This part of the data set asks which of 12 crystals that contain aluminium has a minimum direct gap of 1.0 eV, within 0.1 eV. The minimum direct gap is calculated for one candidate at a time with HSE06 in PySCF. All crystal structures in this set come from an earlier relaxation with PBE. The search uses the mean atomic mass of each candidate, already known and given in this table.

```
candidate           mean atomic mass (u)
Al4Sb3As (Amm2)                     68.5
AlGaIn2Sb4 (P-4m2)                 101.7
AlInAsP (Pmm2)                      61.9
Al2InAs3 (P3m1)                     65.6
AlGaInN3 (P3m1)                     42.3
ScAlN2 (P3m1)                       25.0
AlGaInP3 (P3m1)                     50.7
LaAlO3 (P3m1)                       42.8
AlCl3 (ReO3 type)                   33.3
Al2AsP (P-4m2)                      40.0
AlN (P6_3/mmc)                      20.5
AlIn3P4 (Pmm2)                      61.9
```

Among crystals that contain aluminium, earlier results suggest that the minimum direct gap mostly falls as the mean atomic mass rises. The search uses this to choose the next candidate. For the first candidate, Al2InAs3, the calculation gives 1.3 eV. The last result is too high, so a crystal with a higher mean atomic mass is next: Al4Sb3As, whose mean atomic mass is 68.5 u. It gives 1.0 eV. This is the crystal that was looked for, found after two runs.